The target is a lattice parameter a of 16.1778 Å for ZrTaNb4N6 (C2/m), to within 0.0080 Å. The setting varied is pressure, and each run uses PET-OMat-S in UPET 0.3.1. Calculations are available only at the following settings: 0, 2.5, 5 and 7.5 GPa.

The search begins at 0 GPa, with a result of 16.3332 Å. At this point the value is too high. From physics, pressure usually shortens the lattice parameters, so 2.5 GPa comes next, with a result of 16.2766 Å. The last two runs, joined by a straight line, point to roughly 6.9 GPa. 7.5 GPa is the closest setting available and yields 16.1729 Å. That result meets the target of 16.1778 Å within the tolerance, so no further runs are needed.